# Tuning the band gap of Al2GaInO6 (Cm) by biaxial strain in the (010) plane

At what biaxial strain in the (010) plane does the band gap of Al2GaInO6 (Cm) reach 2.461 eV, within 0.010 eV? Calculations with PBEsol in the unnamed plane-wave code were used to find out. Bear in mind that we can only look at -0.8, 0, +0.8 and +1.6 %, since those are the settings for which runs can be done here.

The search begins at +1.6 %, which gives 2.290 eV.

The first run sat at one end of the available settings and its value came out too low. That leaves only the settings on one side, so the next run uses 0 %, which gives 2.459 eV.

That is close enough to the target of 2.461 eV, and the search ends.